# Screening of crystals of the Cu3Au type for a given mean nearest-neighbour distance

This section searches 11 crystals of the Cu3Au type for a mean nearest-neighbour distance of 2.528 Å ± 0.020 Å. Calculations use r2SCAN+rVV10 in VASP 6.6.1, one candidate at a time. The following table lists the known mean atomic mass of each candidate.

```
candidate  mean atomic mass (u)
ZrIn3                    108.92
MnPt3                    160.04
ZnPt3                    162.66
MnPd3                     93.55
Ti3Au                     85.14
MgPd3                     85.89
MnNi3                     57.75
TiPd3                     91.78
MnCo3                     57.93
ZrHg3                    173.25
InCu3                     76.36
```

For crystals of the Cu3Au type, earlier results indicate that the mean nearest-neighbour distance is mostly larger where the mean atomic mass is higher. Candidates are selected accordingly.

The first candidate is MgPd3. Its mean nearest-neighbour distance is 2.771 Å.

Since the value is above the target, MnCo3 is chosen for its lower mean atomic mass (57.93 u). Result: 2.541 Å.

This is the crystal being searched for, and the search ends.